### CaSe (rock salt) and thickness of a film with (001) faces: a step-by-step search for a wanted electron affinity

Our question is at what thickness of a film with (001) faces the electron affinity of CaSe (rock salt) reaches 2.193 eV, allowing a tolerance of 0.008 eV. To answer it, we run calculations with r2SCAN in VASP. Only 5.9, 8.8, 11.8 and 14.7 Å are available as settings for the runs, and any answer must be chosen from among them.

The first run is made at 14.7 Å and gives a value of 2.359 eV. Since the first run sat at the edge of the available settings and its value was too high, all remaining candidates lie on one side. Of these, 8.8 Å comes next, and it gives 2.242 eV. The last step went in the right direction but not far enough, so we continue further to 5.9 Å. This gives 2.190 eV. This is close enough to 2.193 eV to count as a match, so no further runs are needed. In total we made three runs.

Before moving on, let us collect the runs we have just described in one table, keeping the order in which they were done.

```
thickness (Å)  electron affinity (eV)
14.7                            2.359
8.8                             2.242
5.9                             2.190
```